# Search over share of Nb replaced by V for a chosen mean nearest-neighbour distance of YNb6Sn6 (P6/mmm)

The question is which share of Nb replaced by V brings the mean nearest-neighbour distance of YNb6Sn6 (P6/mmm) to 2.83 Å, within 0.01 Å. Each run uses PBEsol in SIESTA. The search is limited to runs at 0, 16.7, 66.7, 83.3 and 100 %.

A first calculation at 100 % yields 2.78 Å. The first run sat at the edge of the settings and fell short. Only one side is left to try. 83.3 % comes next and yields 2.80 Å. A linear estimate from the last two runs puts the target near 58 %. The closest setting, 66.7 %, yields 2.83 Å. That meets the target of 2.83 Å within tolerance. The search stops here, after three runs.